Tuning the minimum direct gap of Ga3In5Se8 (P3m1) by strain along [11-20] under uniaxial stress

The question is which strain along [11-20] under uniaxial stress brings the minimum direct gap of Ga3In5Se8 (P3m1) to 1.20 eV, with a tolerance of 0.01 eV. It is answered with LAK calculations in VASP 6.6.1. Before the present calculations, each structure was relaxed with r2SCAN+D3(BJ). The available settings are limited to -1, 0, +1 and +2 %.

At 0 %, the first calculation gives 1.23 eV. Too high so far. To find out which way to go, a second run is made at −1 %, with the result 1.30 eV. The change moved away from the target. A run on the other side, at +1 %, gives 1.16 eV. The target of 1.20 eV lies between the results for the neighbouring settings 0 % and +1 %. Neither result is within the tolerance, so the search ends without a match. The closest is 0 % at 1.23 eV, and linear interpolation places the target near +0.4 %.

The table below lists all runs described above in the order they were performed.

```
strain (%)  minimum direct gap (eV)
0                              1.23
−1                             1.30
1                              1.16
```